The task: find the strain along [0001] under uniaxial stress at which Lu (hcp) has a Drude plasma energy of 4.42 eV, to within 0.01 eV. We compute with PBEsol in the unnamed code. Runs are possible at -2, -1, 0, +1 and +2 %, and at no other setting.

At +2 %, the first calculation yields 4.28 eV. Since the first run sits at the end of the range and falls short, the next step goes the only way left. We try +1 % and obtain 4.35 eV. A linear estimate puts the target at about 0.0 %. The closest available setting is 0 %, which yields 4.42 eV. This matches the target 4.42 eV within the tolerance, so no further run is needed. The search uses three runs.